Tuning the mean nearest-neighbour distance of Zn2PCl (P3m1) by biaxial strain in the (0001) plane

This memo reports a search for the biaxial strain in the (0001) plane at which Zn2PCl (P3m1) has a mean nearest-neighbour distance of 2.3420 Å, to within 0.0010 Å. All runs use PBE+D3(BJ) in Quantum ESPRESSO. Runs are available only at -0.75, 0, +0.75 and +1.5 %.

First, at 0 %: 2.3354 Å. So far the value is too low, and stretching a crystal usually moves its atoms apart. On that basis +1.5 % is next. Outcome: 2.3492 Å. The next setting comes from a straight line through the last two runs, which hits the target at roughly +0.72 %. Nearest available is +0.75 %, with 2.3422 Å. This lies within tolerance of the target of 2.3420 Å, and the search ends after three runs.